### Crystals of four elements: screening by volume per atom

The aim is to find, among 12 crystals of four elements, one with a volume per atom of 21.243 Å³ (tolerance 0.600 Å³). Candidates are calculated one by one using PET-OMAD-S in UPET.

Known values of mean atomic mass for all candidates:

| candidate | structure | mean atomic mass (u) |
|---|---|---|
| PdPt5SiGe2 | Amm2 | 139 |
| Cs3RbPb4Br12 | Im-3m | 114 |
| Y2AlBN4 | Pmm2 | 34 |
| MgPb4TeSe4 | R3m | 130 |
| Al4GaInP6 | C222 | 40 |
| AlIn2As2P | Cm | 73 |
| Al2Ga2InP5 | I-4m2 | 46 |
| Si4Ge6SnPb | Pm | 73 |
| Mg3Zn3Se5S | Cm | 58 |
| Ga2In2As3P | Fmm2 | 78 |
| Y3Al3Ga2N8 | Cm | 37 |
| Mg4TeSe2S | P3m1 | 52 |

The choice was guided by earlier results for crystals of four elements: where the mean atomic mass is higher, the volume per atom is mostly larger as well.

1. The search begins with Mg3Zn3Se5S, whose volume per atom comes out at 23.601 Å³.
2. As the result exceeds the target, the next candidate has a lower mean atomic mass. Al2Ga2InP5 (46 u) yields 21.249 Å³.

That matches 21.243 Å³ closely enough, so the search stops after two runs.